At which share of S replaced by Se does the lattice parameter a of SiS2 (CdI2 type) reach 3.4855 Å, within 0.0100 Å? Calculations with r2SCAN+D4 in VASP are used to answer this question. Within this study, a crystal can be computed at 0, 25, 50, 87.5 and 100 % only.

The first run, at 50 %, gives 3.3782 Å. This is too low, and a single run does not show which way to go, so a second run is made at 100 %. It gives 3.4817 Å. That is close enough to the target of 3.4855 Å, so the search stops after two runs.